The task is to find which of 12 crystals that contain potassium has a band gap of 6.1 eV, within 0.2 eV. The band gap is calculated for one candidate at a time with HSE06@PBE in GPAW. The relaxation of the structures was carried out with r2SCAN, before the calculations reported here. We already have the mean atomic mass for all candidates, as listed here.

| candidate | structure | mean atomic mass (u) |
|---|---|---|
| KLaZr2O6 | I-42m | 46 |
| K2TaSbO6 | Fm-3m | 48 |
| RbKCd2F6 | Fm-3m | 46 |
| CsKGe2I6 | R3m | 108 |
| KLiNb2O6 | R3 | 33 |
| K3MoBr6 | Fm-3m | 69 |
| KPb2Br5 | I4/mcm | 107 |
| KSrZrNbO6 | F-43m | 41 |
| K3NaSe2O8 | P-3m1 | 30 |
| K2NbSbO6 | Pmm2 | 39 |
| K3AuSi4 | Pmmn | 53 |
| KLuS2 | R-3m | 70 |

Among crystals that contain potassium, a higher mean atomic mass has mostly gone with a smaller band gap in earlier results, and the search uses this to choose the next candidate.

1. First up is KSrZrNbO6, with a result of 4.2 eV.
2. The result is below the target. We move to a crystal with a lower mean atomic mass, K3NaSe2O8 at 30 u, and obtain 6.0 eV.

This crystal therefore meets the target of 6.1 eV, and the search is complete after two runs.